**Selecting from crystals of space group P3m1 by maximum zone-centre phonon frequency without LO shift**

The search covers 11 crystals of space group P3m1, with a maximum zone-centre phonon frequency without LO shift of 318.8 cm⁻¹, within 10.0 cm⁻¹, as the aim. One candidate at a time is calculated with PET-MAD-S 1.6+D3(BJ) in UPET. For each candidate the volume per atom is known from earlier calculations and appears in the following table.

```
candidate    volume per atom (Å³)
Ga7InSb8                   29.152
Hf2Se3S                    24.340
Al3Ga5S8                   21.456
In2CS                      20.622
Ga8Te2Se3S3                24.557
HfGeSeS3                   21.759
Zn2NCl                     16.141
AgAuIBr                    28.997
YGaP2                      25.313
In6As5P                    27.537
Sn3SeS5                    23.378
```

For crystals of space group P3m1, earlier results show that a larger volume per atom mostly goes with a lower maximum zone-centre phonon frequency without LO shift, and this guides the choice.

The first candidate is In2CS, with a maximum zone-centre phonon frequency without LO shift of 557.1 cm⁻¹. Since the result lies above the target, the next candidate should have a larger volume per atom. The choice is In6As5P (27.537 Å³), giving 312.7 cm⁻¹. This is the crystal in question, and no further candidates need be examined.